The goal is to find the strain along a shortest lattice vector under uniaxial stress at which the minimum direct gap for ZrHf2Se2S4 (single layer) comes to 2.232 eV, within 0.010 eV. I ran HSE06@PBE calculations in GPAW at several settings. The crystal structures were relaxed beforehand with a different method, r2SCAN. The calculations can only be done at 0, +0.8, +1.6 and +3.2 %. Any answer has to come from that set.

At +0.8 %, the first calculation comes out at 2.100 eV. That falls short of the target. To find the direction, the second run is at +3.2 %, giving 2.238 eV. This one is inside the tolerance, which ends the search. Interpolated between the runs, the setting for exactly 2.232 eV is about +3.096 %.